This study addressed the biaxial strain in the (0001) plane required for a volume per atom of 20.1 Å³ in CuSe (P6_3/mmc), within 0.1 Å³. The volume per atom was calculated with PBE using VASP. Only the settings -1.5, 0, +1.5 and +3 % were available for the calculations.

At 0 %, the initial run resulted in 20.6 Å³. The next step followed from the fact that stretching a crystal usually gives it more volume. Given that the value so far was too high, -1.5 % was evaluated and produced 20.1 Å³. The result was accordingly accepted as matching the target of 20.1 Å³, and the search was stopped.